For Zn3CdSeS3 (Pm), the biaxial strain in the (001) plane is varied until the mean nearest-neighbour distance comes to 2.379 Å within 0.001 Å, with each run calculated by PET-MAD-S 1.6 in UPET. Runs are possible only at the following settings: 0, +0.5, +1 and +1.5 %.

A first run at +0.5 % comes out at 2.376 Å.

The value so far is too low. Because stretching a crystal usually moves its atoms apart, the next run uses +1 %, which gives 2.379 Å.

That is close enough to 2.379 Å, and the search stops after two runs.